The biaxial strain in the (001) plane at which the density of ThGe2 (I4_1/amd) reaches 9.22 g/cm³, within 0.01 g/cm³, is determined from r2SCAN calculations performed with the unnamed plane-wave code. The search was confined to the discrete settings -2.25, -1.5, -0.75 and 0 %.

A value of 9.11 g/cm³ results from the initial calculation at 0 %. −0.75 % was tried next, because the value so far was too low and stretching a crystal usually lowers its density. It gave 9.16 g/cm³. A linear estimate from the last two runs places the target near −1.65 %, so the closest available setting, −1.5 %, is used next and yields 9.22 g/cm³. The result falls within the tolerance, and the search was terminated at this point.